The question here is at which pressure the density of states near the Fermi level of CoSe (NiAs type) reaches 0.857 states/eV per atom, within 0.008 states/eV per atom, and we answer it with PBEsol calculations in GPAW 26.7.0. The calculations can only be carried out at 0, 2, 4 and 8 GPa, so the answer has to come from among these settings.

Starting from 0 GPa, the result is 0.925 states/eV per atom. The first run used the setting at the very end of the range, and its result came out too high. That leaves only the settings on one side of it, so the next run used 2 GPa, which gave 0.902 states/eV per atom. A straight line through the last two runs reaches the target at about 5.9 GPa. The nearest available setting is 4 GPa, and it gives 0.880 states/eV per atom. Drawing a straight line through the last two results puts the target near 6.1 GPa, so we run at 8 GPa, the closest setting available, and get 0.840 states/eV per atom. No available setting gives a result within the tolerance. The target, 0.857 states/eV per atom, falls between what 4 GPa and 8 GPa produce, and these two are neighbours in the range. Of them, 8 GPa comes closest at 0.840 states/eV per atom. Interpolating linearly between the two results puts the target at roughly 6.3 GPa.